Dependence of the volume per atom of MoB (Cmcm) on the biaxial strain in the (010) plane and choice of a working point

The aim of this experiment is to find the biaxial strain in the (010) plane at which MoB (Cmcm) has a volume per atom of 10.243 Å³, with a tolerance of 0.009 Å³. The runs use r2SCAN in the unnamed code. The possible settings for a run are limited to -0.5, 0, +0.5 and +1 %, so the answer has to be found among these values.

Starting at +0.5 %, the result is 10.362 Å³.

Because stretching a crystal usually gives it more volume, a result that is too high tells us which side to search next. The protocol takes -0.5 % and obtains 10.237 Å³.

With this the target of 10.243 Å³ is met within the tolerance, and the search is complete.

If the runs are interpolated, the setting for exactly 10.243 Å³ comes out at roughly -0.452 %.